### Screening crystals of space group P3m1 that contain selenium for their transverse speed of sound

We look among 9 crystals of space group P3m1 that contain selenium for one with a transverse speed of sound of 1.6 km/s, within 0.1 km/s. The transverse speed of sound is calculated with PBE in GPAW 26.7.0, one candidate after another.

As a starting point, earlier calculations supply the volume per atom of each candidate, summarised below.

```
candidate    volume per atom (Å³)
BeCd2Te2Se                 29.157
Zn2TeSe                    26.421
GeSn2Te2Se                 29.702
Zn2CdSe3                   25.479
Ge2SnTeSe2                 26.579
Cd3TeSeS                   30.292
Li3LaSeC                   16.081
MgCd3Te2Se2                32.278
Zn3TeSeS                   24.214
```

We know from earlier results that, within crystals of space group P3m1 that contain selenium, a larger volume per atom usually comes with a lower transverse speed of sound, and we let this guide the choice.

1. The search opens with GeSn2Te2Se, which gives 1.8 km/s.
2. Too high. Following the rule of thumb, we move to a larger volume per atom and calculate MgCd3Te2Se2 (32.278 Å³), which gives 1.7 km/s.

Since the result falls within the tolerance, the search ends with this crystal.